### On the biaxial strain in the (001) plane required for a chosen density of states near the Fermi level in Al2PtRh (P4/mmm)

For Al2PtRh (P4/mmm), we seek the biaxial strain in the (001) plane that yields a density of states near the Fermi level of 0.52 states/eV per atom to within 0.01 states/eV per atom, by means of PW91 calculations in GPAW 26.7.0. The settings considered here are limited to -2.25, -1.5, -0.75 and 0 %.

The first calculation, at -0.75 %, gives 0.44 states/eV per atom.

The value is too low. Since one run alone does not show which way to proceed, a further run is made at -1.5 %, which yields 0.52 states/eV per atom.

As this matches 0.52 states/eV per atom within the tolerance, the procedure is complete after two runs.